At which biaxial strain in the (001) plane does the minimum direct gap of Ba2TaBiO6 (C2/m) come to 2.58 eV, within 0.01 eV? We answer this with PBEsol calculations in Quantum ESPRESSO 7.5. The search is limited to the settings -1, -0.5, 0, +0.5 and +1 %.

At 0 %, the first run yields 2.49 eV. The value is too low. With one run, the direction is unclear. We add a run at +1 %, with result 2.58 eV. The result is close enough to 2.58 eV. No further run is needed.